We look for a crystal among 8 crystals of the CsCl type that contain ruthenium with a Drude plasma energy of 5.015 eV. A result within 0.100 eV counts. Each candidate is calculated on its own with PBEsol in VASP.

For each candidate, the volume per atom is already known from earlier calculations. The table shows these values.

```
candidate  volume per atom (Å³)
ZrRu                      16.88
ScRu                      15.91
TiRu                      14.10
GaRu                      13.37
NiRu                      11.92
HfRu                      16.43
AlRu                      13.18
VRu                       13.10
```

For crystals of the CsCl type that contain ruthenium, earlier results show that the volume per atom and the Drude plasma energy mostly move in opposite ways. So a larger volume per atom points to a lower Drude plasma energy. I chose candidates with this in mind.

First we calculate VRu. It gives 6.037 eV.

That value is too high. We move to a larger volume per atom and take TiRu, whose volume per atom is 14.10 Å³. The result is 4.981 eV.

This is within the tolerance. So this crystal is the one, found after two runs.